At what biaxial strain in the (001) plane does the mean nearest-neighbour distance of BaCaTi2O6 (Amm2) reach 2.030 Å, within 0.001 Å? We answer this with r2SCAN calculations in VASP. Only a fixed set of settings can be run: -1.5, -1, -0.5 and 0 %.

The first try is at 0 %, and it gives 2.039 Å. With the value too high, we look to what we know: stretching a crystal usually moves its atoms apart. This points to −1 %, which gives 2.034 Å. The linear estimate from the last two runs is about −1.80 %. The nearest setting is −1.5 %. There we get 2.029 Å. This is close enough to the target of 2.030 Å, and we stop after three runs.